The question is at which biaxial strain in the (001) plane the maximum atomic spin moment of Fe3Co7 (Amm2) reaches 2.12 μB, within 0.01 μB. Calculations with PBEsol in GPAW answer it. No runs can be made at settings other than -2, -1, 0, +1 and +2 %.

The first run is made at 0 %. It gives 2.31 μB. This value is too high. One run does not show which way to go. A second run is therefore made at -1 %. It gives 2.23 μB. The last two results define a straight line. It meets the target near -2.4 %. The next run is at -2 %, the nearest available setting, and gives 2.13 μB. This value is within the tolerance around the target of 2.12 μB. The search is complete after three runs.